Calculations with PET-OMAD-S, performed in UPET 0.3.1, are used to determine the pressure at which the volume per atom of Ta2Nb2VN5 (C2/m) equals 9.95 Å³ to within 0.01 Å³. Calculations are available only at the following settings: 0, 3, 6 and 9 GPa.

The first run, at 0 GPa, gives 10.15 Å³. So far the value is too high. It is known that pressure lowers the volume per atom. The search therefore moves to 6 GPa, and the result is 9.95 Å³. The result lies within the tolerance, so the search is concluded.